The task is to determine at which pressure the mean nearest-neighbour distance of Ta2O5 (Cmmm) comes to 1.950 Å within 0.001 Å. Each run is a vdW-DF2 calculation in SIESTA. Runs are available only at 0, 1.5, 3, 4.5 and 6 GPa, and no intermediate settings may be used.

We begin at 1.5 GPa and obtain 1.959 Å. So far the value is too high. Since pressure usually brings the atoms closer together, the next setting should lie on the side that corrects this, and we therefore try 4.5 GPa, which gives 1.950 Å. This is within the tolerance of the target, so the search ends here.